I looked for the strain along [010] under uniaxial stress that brings the density of In4Ag3AuI4N4 (C2) to 6.626 g/cm³, within 0.005 g/cm³, using PBEsol in SIESTA 5.4.2. The calculations can only be done at -1.2, 0, +1.2 and +2.4 %. Any answer has to come from that set.

At +1.2 %, the first calculation comes out at 6.661 g/cm³.

The current value is too high, and stretching a crystal usually lowers its density. That makes +2.4 % the sensible next step. It gave 6.625 g/cm³. That sits within the tolerance of the target, so no further runs are needed. Total: two runs.